At which strain along [001] under uniaxial stress does the mean nearest-neighbour distance of ZrTaCN (P4/mmm) come to 2.2539 Å, within 0.0004 Å? Runs with r2SCAN in VASP were made to find out. Only the settings -0.8, 0, +0.8 and +1.6 % were available for the runs.

A first run at +1.6 % gave 2.2489 Å. With the first run already at the end of the available settings and its result too low, only one side was left to search. The run at +0.8 % followed and gave 2.2513 Å.

A straight line through the last two runs reached the target at about -0.07 %. The nearest setting available, 0 %, gave 2.2540 Å. That met the target of 2.2539 Å within the tolerance, so the search stopped.